Which of these 11 crystals that contain molybdenum has a maximum lasting d-shell moment of 0.83 μB, within 0.04 μB? The maximum lasting d-shell moment is calculated for one candidate at a time with PBEsol+DMFT in w2dynamics. Before the calculations, each structure was relaxed with r2SCAN. The calculations assume a paramagnet at 600 K.

From earlier calculations, we already know the maximum instantaneous d-shell moment of every candidate. The table lists them.

```json
[
  {"candidate": "Mo3PbO8", "structure": "Immm", "max. instantaneous moment of a d shell (μB)": 1.8},
  {"candidate": "MoSi2", "structure": "P6_222", "max. instantaneous moment of a d shell (μB)": 1.7},
  {"candidate": "NbCo6Mo", "structure": "P4/mmm", "max. instantaneous moment of a d shell (μB)": 1.8},
  {"candidate": "HfMo2C3", "structure": "P-3m1", "max. instantaneous moment of a d shell (μB)": 1.7},
  {"candidate": "NbMo", "structure": "Cmmm", "max. instantaneous moment of a d shell (μB)": 1.8},
  {"candidate": "Al4CuMo", "structure": "I4/mmm", "max. instantaneous moment of a d shell (μB)": 1.7},
  {"candidate": "BaWMoO6", "structure": "P312", "max. instantaneous moment of a d shell (μB)": 2.1},
  {"candidate": "ZrW2MoN2", "structure": "Amm2", "max. instantaneous moment of a d shell (μB)": 1.8},
  {"candidate": "Ta3MoN4", "structure": "P-6m2", "max. instantaneous moment of a d shell (μB)": 1.7},
  {"candidate": "MoGe2", "structure": "I4/mmm", "max. instantaneous moment of a d shell (μB)": 1.7},
  {"candidate": "CoMo", "structure": "CsCl type", "max. instantaneous moment of a d shell (μB)": 1.8}
]
```

For crystals that contain molybdenum, the maximum instantaneous d-shell moment and the maximum lasting d-shell moment have mostly risen together in earlier results. So we pick candidates with that in mind. For Ta3MoN4, the first candidate, the calculation gives 0.11 μB. The last result sits below the target. Next comes Mo3PbO8, with its larger maximum instantaneous d-shell moment of 1.8 μB, and it gives 0.84 μB. That fits the target of 0.83 μB. The crystal is found after two runs.